### Searching among crystals that contain arsenic for a crystal with a chosen band gap

This search looks among 11 crystals that contain arsenic for a band gap of 1.381 eV within 0.030 eV. Each candidate is calculated in turn with PBE in FLEUR MaX-R8.1. Before these calculations, all structures were relaxed with PBEsol. Below, each candidate is listed with its known mean atomic mass.

| candidate | structure | mean atomic mass (u) |
|---|---|---|
| AlGaIn2Sb2As2 | Pmm2 | 90 |
| Al4Sb3As | P-43m | 69 |
| TaNb3As2P2 | Cm | 84 |
| GaInSbAs | Pmm2 | 95 |
| Ga2InAsP2 | P3m1 | 65 |
| Al2AsP | Pmn2_1 | 40 |
| Al4SbAs3 | Pmm2 | 57 |
| AlGa2InAs2N2 | P3m1 | 57 |
| In2AsN | P4/mmm | 80 |
| GaIn2As2P | Cm | 80 |
| Mg6As3P | R-3m | 40 |

For crystals that contain arsenic, earlier results indicate that band gap mostly falls where mean atomic mass is higher. The search uses this to pick candidates.

For the first candidate, AlGaIn2Sb2As2, the band gap comes out at 0.000 eV. Since the result is too low, Al2AsP is chosen next for its lower mean atomic mass of 40 u, and it gives 1.372 eV. This crystal is the one that was looked for, and the search ends here.